I ask at which biaxial strain in the (100) plane the minimum direct gap of ZnCdSi2As4 (I-4) reaches 1.978 eV, within 0.007 eV, and answer this with TASK calculations in VASP. For the crystal structures, I relied on a prior relaxation performed with HSE06. Calculations were feasible at -1, 0, +1 and +2 % and at no other setting.

My first run, at 0 %, gives 1.955 eV.

This is too low, and a single run does not show which direction to take, so I run a second calculation at +1 %. It gives 1.896 eV.

I reverse direction and go to −1 %, because the last step went the wrong way. It gives 1.992 eV.

Neither −1 % nor 0 % reaches 1.978 eV within the tolerance, although these neighbouring settings enclose it. I therefore report −1 %, whose result of 1.992 eV is the closest. From a linear interpolation between the two results, the target would be met at about −0.6 %.